The question here is at which thickness of a film with (110) faces the electron affinity of CsCl (CsCl type) reaches 0.911 eV, within 0.004 eV. We answer it with PBEsol calculations in Quantum ESPRESSO. The list of possible settings is short: 5.7, 11.5, 17.2 and 23 Å. Nothing outside that list can be run.

Starting at 5.7 Å, we get 1.024 eV. Starting at the edge of the available settings gave a value above what we want. Nothing lies past that edge, so the search can only continue inward, with 11.5 Å. That run gives 0.959 eV. That step went the right way but not far enough, so we go on to 17.2 Å. It gives 0.923 eV. Closer, but not there yet. Going further, to 23 Å, gives 0.912 eV. That falls within the tolerance, so we are done.